Candidates among crystals of space group R3c for a required transverse speed of sound

The question is which of 9 crystals of space group R3c has a transverse speed of sound of 3.45 km/s, within 0.06 km/s. Candidates were calculated one after another with PET-OMAD-S using UPET 0.3.1. The candidates are listed below together with their known mean atomic mass.

```
candidate  mean atomic mass (u)
AlBiO3                       57
AlGaS3                       39
AlInO3                       38
ScAlO3                       24
In3SbS3                      80
LiOsO3                       49
LiNbO3                       30
LiSbS3                       45
GaInS3                       56
```

The selection was guided by earlier results for crystals of space group R3c, in which a higher mean atomic mass is mostly accompanied by a lower transverse speed of sound.

First, AlBiO3 was calculated, yielding a transverse speed of sound of 2.96 km/s. This result is too low, so a candidate with a lower mean atomic mass was taken next: LiOsO3, with a mean atomic mass of 49 u. It gave 3.04 km/s. A crystal with a lower mean atomic mass was needed after this low value, and AlGaS3, at 39 u, was calculated, giving 3.37 km/s. Drawing a straight line through the last two results gives a mean atomic mass of about 37 u. Calculation of AlInO3, the nearest remaining candidate at 38 u, yielded 3.92 km/s. The search for a crystal with a target of 3.45 km/s ended without success. It was inferred from the results and from the guiding rule that the mean atomic mass of such a crystal should lie between 38 u and 39 u. No untried candidate was available in this range, and the closest result recorded was AlGaS3's, at 3.37 km/s.